Finding the pressure that gives ZnSnO2 (P4mm) its target minimum direct gap

This memo tracks a search: for ZnSnO2 (P4mm), what pressure brings the minimum direct gap to 1.3 eV within 0.1 eV? Each run uses rev-vdW-DF2 in VASP 6.6.1. Keep in mind that the calculations can only be done at 0, 1.5, 3 and 6 GPa.

The first run, at 0 GPa, gives 1.9 eV. Run one was already at the end of the range, and the value was too high. That leaves one direction to go, so the next run used 3 GPa. Result: 1.6 eV.

From the last two runs, a linear estimate lands at about 6.0 GPa. The closest setting we can use is 6 GPa. Result: 1.3 eV. Good enough: it is inside the tolerance band around 1.3 eV, so no further runs are needed.